Screening of crystals of three elements for a given band gap

Which of 15 crystals of three elements reaches a band gap of 0.42 eV, within 0.10 eV? We answer by computing candidates in turn with rVV10 in Quantum ESPRESSO. The geometries come from an earlier relaxation with PBE+D3(BJ).

For guidance, the known mean atomic mass of each candidate appears below.

```
candidate  structure  mean atomic mass (u)
GaInS2           R3m                 62.17
GaInS2         P-3m1                 62.17
HfTeSe          P3m1                128.35
Mg2PbBr6         R3m                 81.69
ReMoS4         P-6m2                 68.40
Mo4Se7S           Pm                 80.72
ReSeS          P-6m2                 99.08
Zr2Br3Cl5         P1                 59.94
Bi2TeSe2        R-3m                140.70
WMoS4           Pmma                 68.01
PtSnS4          P3m1                 73.67
Ga4Se3S         P3m1                 68.48
ReMoS4            Cm                 68.40
ScAlCl6           R3                 35.58
Cd2AsCl          R3m                 83.80
```

Previous results on crystals of three elements indicate that the band gap is mostly smaller where the mean atomic mass is higher. The search relies on this trend.

We compute WMoS4 first and obtain 0.71 eV.

Since the value is above the target, we try PtSnS4, with a higher mean atomic mass of 73.67 u. This gives 0.33 eV.

The target, 0.42 eV, is thus met by this crystal. In total the search took two runs.